Using Stillinger-Weber in LAMMPS, we look for the biaxial strain in the (001) plane that brings the mean nearest-neighbour distance of ZnS (zinc blende) to 2.3447 Å, with a tolerance of 0.0010 Å. The available settings are limited to -1, 0, +1 and +2 %.

At 0 %, the first calculation yields 2.3409 Å. Our current value is too low, and stretching a crystal usually moves its atoms apart. The search therefore moves to +2 %, which gives 2.3535 Å. From a straight line through the previous two runs, the estimate is about +0.6 %. The next run is at +1 %, as near to it as we can get, giving 2.3469 Å. The search ends without a match. The target of 2.3447 Å falls between the results of the neighbouring settings 0 % and +1 %, yet both miss it by more than the tolerance. Of the two, +1 % comes closest with 2.3469 Å. Drawing a straight line between them puts the target at about +0.6 %.